Finding the biaxial strain in the (0001) plane that gives KYS2 (R-3m) the wanted strain normal to the plane

To find the biaxial strain in the (0001) plane that brings the strain normal to the plane of KYS2 (R-3m) to -1.027 %, within a tolerance of 0.100 %, a sequence of PBEsol calculations was run with VASP. Only the settings -1.5, -0.75, +0.75 and +1.5 % are accessible to the calculations, which restricts the comparison to these points.

The search begins at -1.5 %, where the result is 0.997 %.

The result so far was too high, and since a crystal that is stretched in a plane usually gets thinner across it, the next run used -0.75 %, which gave 0.500 %.

Linear estimation from the two most recent results places the target near +1.55 %. The closest setting on offer is +1.5 %, where the result is -1.005 %.

This value is within the tolerance of the target, so no further runs were needed, and the search was complete after three runs.